A target density among crystals that contain scandium

Here there are 14 crystals that contain scandium, and the goal is the one whose density comes to 5.45 g/cm³, within 0.20 g/cm³. Each candidate is calculated separately with AM05, using SIESTA. We already know the mean atomic mass of all the candidates:

```
candidate  structure  mean atomic mass (u)
Sc2O3           R-3c                  27.6
ScInN2          C2/m                  46.9
ScAgTeS         Pmm2                  78.1
ScAg       CsCl type                  76.4
ScRu2       P6_3/mmc                  82.4
ScGaIn4N6         P3                  54.8
Sc2Pb       P6_3/mmc                  99.0
ScCuS2         I-42d                  43.2
ScV2BrN2       P-6m2                  42.5
CuScO2        P4/mmm                  35.1
K2NaScF6       Fm-3m                  26.0
Y2ScAlO6       P-6m2                  34.6
ScF3       ReO3 type                  25.5
ScInN2          R-3m                  46.9
```

We lean on earlier results for crystals that contain scandium here, which show that those with a higher mean atomic mass mostly also have a higher density. The first candidate is Sc2O3, with a density of 3.95 g/cm³. Since that is too low, ScInN2 (C2/m), with a higher mean atomic mass of 46.9 u, is next. Result: 6.48 g/cm³. Drawing a straight line through the last two points, the target should sit near a mean atomic mass of 39.0 u. The closest remaining candidate is ScV2BrN2, at 42.5 u, which gives 5.56 g/cm³. That settles it: this crystal is the one we were looking for.